Which pressure gives Ge3Sn3As8 (R-3m) a mean nearest-neighbour distance of 2.569 Å, within 0.002 Å? Runs with PBE in the unnamed plane-wave code settle it. You can run the calculation at 0, 0.5, 1 and 2 GPa, but at no other setting.

We start at 0 GPa and obtain 2.603 Å.

The current result is too high. Because pressure usually brings the atoms closer together, the step goes to 0.5 GPa. It gives 2.594 Å.

A straight line through the last two runs reaches the target near 1.89 GPa. The nearest available setting is 2 GPa, which gives 2.570 Å.

The result is close enough to 2.569 Å, and the search ends here.

The following table gives every run described above, listed in the order of execution.

```
pressure (GPa)  mean nearest-neighbour distance (Å)
0                                             2.603
0.5                                           2.594
2                                             2.570
```